# Target Poisson's ratio of NaBr (rock salt): search over the share of Na replaced by Li

At which share of Na replaced by Li does NaBr (rock salt) reach a Poisson's ratio of 0.2293, within 0.0020? This is answered with PBEsol calculations in Quantum ESPRESSO 7.5. Only the settings 0, 25, 75 and 100 % are available for calculation.

At 0 %, the first run yields 0.2621. At the starting setting, which lies at one end of the range, the value came out too high. All remaining candidates lie on one side of this setting. Of these, 75 % was run next. Its result is 0.2427. The last step moved toward the target without reaching it. Going further, the run at 100 % gives 0.2293. This is within the tolerance. The search is complete.